The aim was to find the biaxial strain in the (001) plane at which the mean nearest-neighbour distance of ZnSe (zinc blende) reached 2.4674 Å, within 0.0010 Å. Each run was an r2SCAN calculation in VASP. Runs were possible only at -2, -1, 0, +1 and +2 %.

The search began at 0 %, which gave 2.4538 Å. The last value was too low. The next setting, +2 %, was taken from the side indicated by the fact that stretching a crystal usually moves its atoms apart, and the run gave 2.4680 Å. The result matched the target of 2.4674 Å within the tolerance, and no further runs were made.